This part records a search among 9 crystals of four elements for a minimum direct gap of 3.117 eV, within 0.200 eV. Each candidate was calculated on its own with HLE16 in VASP. I took the crystal structures as relaxed with HSE06 and did not relax them again. Here are the candidates with their mean atomic mass, which I had before the search.

| candidate | mean atomic mass (u) |
|---|---|
| Li6PClO5 (F-43m) | 14.5 |
| Li6PBrO5 (F-43m) | 17.9 |
| HfZn2SnO6 (R3) | 52.4 |
| Zn2SiSnO6 (R3) | 37.4 |
| BaSrTi2O6 (Pmm2) | 41.7 |
| LaAlAg2O4 (C2/m) | 55.7 |
| LaAlAu2O4 (C2/m) | 78.0 |
| GaInAsP (Pmm2) | 72.6 |
| Li2LaAlO4 (C2/m) | 30.5 |

I chose candidates using a trend from earlier results for crystals of four elements. Within this group, a higher mean atomic mass is mostly accompanied by a smaller minimum direct gap.

1. I calculated Li6PClO5 first. The result was 7.012 eV.
2. Too high. I picked LaAlAg2O4 next, with a higher mean atomic mass of 55.7 u, and obtained 2.242 eV.
3. A straight line through the last two results puts the target at a mean atomic mass of about 48.1 u. Of the candidates left, HfZn2SnO6 comes nearest with 52.4 u, and it gave 3.793 eV.

The search ended with no crystal found. From the rule I followed and the values collected so far, I expected the mean atomic mass of the wanted crystal to fall between 52.4 u and 55.7 u. No candidate left untried has a mean atomic mass in that interval. Of the crystals I did compute, HfZn2SnO6 came closest, with 3.793 eV.